### Finding the pressure that gives LiCl (wurtzite) a chosen volume per atom

For LiCl (wurtzite), the aim is a volume per atom of 18.8 Å³, within 0.1 Å³. The pressure is varied, and each setting is calculated with PET-MAD-S 1.6 in UPET 0.3.1. Runs can be carried out at 0, 1, 2, 3 and 4 GPa, and at no other setting.

At 4 GPa, the first calculation gives 18.1 Å³.
Because pressure lowers the volume per atom, the search can respond to a value that is too low in a definite way. It continues with 3 GPa. That run gives 18.6 Å³.
The right direction is now known, but more is needed. The next run at 2 GPa gives 19.1 Å³.
The search ends without a setting inside the tolerance. The target of 18.8 Å³ falls between the results for the adjacent settings 2 GPa and 3 GPa. The better of these is 3 GPa, which gives 18.6 Å³. Interpolating linearly between them gives roughly 2.6 GPa.

The complete sequence of runs is given in the table that follows.

```
pressure (GPa)  volume per atom (Å³)
4                               18.1
3                               18.6
2                               19.1
```